# Density of Fe3NiB2 (Fmm2) as a function of strain along [001] under uniaxial stress

The strain along [001] under uniaxial stress giving Fe3NiB2 (Fmm2) a density of 7.72 g/cm³ (within 0.01 g/cm³) is sought. Each run uses MACE-MPA-0 in MACE. Runs are available only at -3, -2, -1 and 0 %.

Run 1, at -3 %: 7.76 g/cm³. The result is too high, and stretching a crystal usually lowers its density. That points to -1 %, which was run next and gives 7.69 g/cm³.

Estimate by straight line: -1.9 %. Next run at -2 %: 7.72 g/cm³. The result is close enough to 7.72 g/cm³. Search ends.